A screen of crystals of three elements by band gap

Here the question is which of 10 crystals of three elements gives a band gap of 0.519 eV. A deviation of 0.090 eV is allowed. The band gap is calculated candidate by candidate, using AM05 in SIESTA 5.4.2. The crystal structures were relaxed beforehand with HSE06. The mean atomic mass is already available for all candidates. The table gives it.

\begin{tabular}{lr}
\hline
candidate & mean atomic mass (u) \\
\hline
Si6Ge5C (P31m) & 45.31 \\
GaCuO2 (R-3m) & 41.32 \\
Si2GeC (Cm) & 35.20 \\
Al2TeSe2 (P1) & 67.90 \\
Si6GeC5 (P31m) & 25.10 \\
GaBN2 (P3m1) & 27.14 \\
HfTi3O8 (Immm) & 37.51 \\
ScInS2 (P6\_3/mmc) & 55.97 \\
ScVO4 (I4\_1/amd) & 26.65 \\
Au2MoO4 (spinel) & 79.13 \\
\hline
\end{tabular}

The choice is guided by earlier results. In crystals of three elements, the mean atomic mass and the band gap mostly move in opposite directions. A higher mean atomic mass points to a smaller band gap. First comes Si6GeC5. Its result is 1.448 eV. This lies above the target. A higher mean atomic mass should help. GaCuO2 is taken next, with a mean atomic mass of 41.32 u. The result is 0.924 eV. Draw a straight line through the last two results. It reaches the target near a mean atomic mass of 53.86 u. The closest remaining candidate is ScInS2, with 55.97 u. Its result is 0.439 eV. This crystal meets the target of 0.519 eV. The search is complete.